The search concerned 16 crystals that contain arsenic. A band gap of 1.81 eV, with a tolerance of 0.07 eV, was to be found, and the candidates were calculated one at a time at the rSCAN level with GPAW 26.7.0. The geometries used were obtained from a preceding relaxation with PBE. The following table lists the candidates together with their known mean atomic mass.

```
candidate       structure  mean atomic mass (u)
Al4Sb3As            P-43m                  68.5
GaCuAsCl       I2_12_12_1                  60.9
InAs          zinc blende                  94.9
Ga2AsP               P3m1                  61.3
LiAlAs2O7              C2                  26.9
CaFe2As2           I4/mmm                  60.3
Al3GaSbAs2P          Amm2                  56.7
K4Ag2AsP             Amm2                  59.8
MgCuAsBr           P4/mmm                  60.7
Al4As3P              Amm2                  45.5
GaIn2As3               Cc                  87.4
Al4GaAs2P3           Imm2                  42.0
Cd2AsCl              P3m1                  83.8
LiCdAs       half-Heusler                  64.8
AlAs          zinc blende                  51.0
Ga3SbAsP             P3m1                  72.8
```

Earlier results for crystals that contain arsenic show that those with a higher mean atomic mass mostly have a smaller band gap. This is used to guide the choice of candidates.

A first calculation for Al4Sb3As gave 1.05 eV.

Since the last result was too low, a candidate with a lower mean atomic mass was taken. For Al3GaSbAs2P (56.7 u), 1.00 eV was obtained.

Against expectation, the value for Al3GaSbAs2P lies further from the target. Evidently the mean atomic mass does not determine the outcome alone. The search was continued. Since the last result was too low, a candidate with a lower mean atomic mass was taken. For Al4GaAs2P3 (42.0 u), 1.76 eV was obtained.

This crystal meets the tolerance and is recorded as the result of the search, which required three runs.